Using PBE in VASP, we search for the share of Cd replaced by Zn at which the density of CdO (zinc blende) equals 5.46 g/cm³ within 0.04 g/cm³. In this exercise, calculations are limited to 0, 25, 50, 75 and 100 %.

Starting at 0 %, we obtain 6.23 g/cm³. With 50 %, the next run gives 5.98 g/cm³. This is the only direction left, because the first run used the last setting at one end of the range and its value was too high.

This is an improvement, but not yet enough, so we continue to 75 % and get 5.75 g/cm³. The direction was right, the step too small. At 100 %, further along, the result is 5.45 g/cm³. This is within the tolerance, so the search ends here.